Selecting from films that contain phosphorus by electron affinity

For 9 films that contain phosphorus, LDA calculations in SIESTA determine the electron affinity one crystal at a time until one matches 4.264 eV within 0.010 eV. The crystal structures come from an earlier relaxation with r2SCAN.

The table below shows the band gap of each candidate, as found in earlier calculations.

```
candidate           crystal structure    film  band gap (eV)
Ga3Sb2P(100)                     Imm2   8.3 Å          0.848
Ba2Sr2P2O(100)                 I4/mmm   4.8 Å          1.450
Al2PN(11-20)                     P3m1   5.2 Å          1.328
GaP(11-20)                   wurtzite   7.7 Å          1.673
Ga2In3As3P2(11-20)                R3m   8.2 Å          1.181
Ga5P4N(100)                      Imm2   7.4 Å          1.426
Al3GaInP5(11-20)                  R3m   7.8 Å          1.314
GaIn2AsP2(010)                     Cc  18.5 Å          0.902
Al5SbAs3P(11-20)                  R3m   8.1 Å          0.963
```

In earlier results, films that contain phosphorus whose band gap is larger mostly show an electron affinity that is smaller. The choice of candidates relies on this.

For Al3GaInP5(11-20), the first candidate, the calculation yields 4.245 eV.

Since the value is too low, we move to a smaller band gap and calculate Al5SbAs3P(11-20) (0.963 eV), which yields 4.246 eV.

That is too low, so the next candidate has a smaller band gap: GaIn2AsP2(010), at 0.902 eV. It gives 4.266 eV.

This is the crystal the search looks for, so the search stops.